At which share of Ni replaced by Pd does the mean nearest-neighbour distance of Ni (fcc) come to 2.751 Å, within 0.020 Å? This is found out here by a series of calculations with r2SCAN, carried out in the unnamed code. For this question, the settings at which runs can be carried out are 0, 25, 50 and 100 %, and no others.

To begin with, a calculation is made at 50 %. It gives 2.607 Å.

Since the value is too low and the right direction is not yet known, a second run is made at 25 %. This gives 2.552 Å.

Going the other way, the next run is made at 100 %. This is done because the last step led away from the target. It gives 2.763 Å.

The difference from the target, 2.751 Å, is now within the tolerance, so the search can be ended.

By interpolation between the runs, a value of exactly 2.751 Å is expected at about 96.2 %.